### Setting the volume per atom of GePbAs2 (R3m) by varying the biaxial strain in the (0001) plane

Calculations with PBE+D3(BJ) in GPAW 26.7.0 are used to find the biaxial strain in the (0001) plane at which GePbAs2 (R3m) has a volume per atom of 29.35 Å³, to within 0.09 Å³. Calculations are available for -1.6, -0.8, 0, +0.8 and +1.6 % only.

A first run at 0 % gives 30.01 Å³. So far the value is too high. -0.8 % is tried next, since stretching a crystal usually gives it more volume. It gives 29.74 Å³. Linear estimation from the last two results gives about -1.96 %. At -1.6 %, the nearest setting available, 29.31 Å³ is obtained. This is within the tolerance, and the search is ended.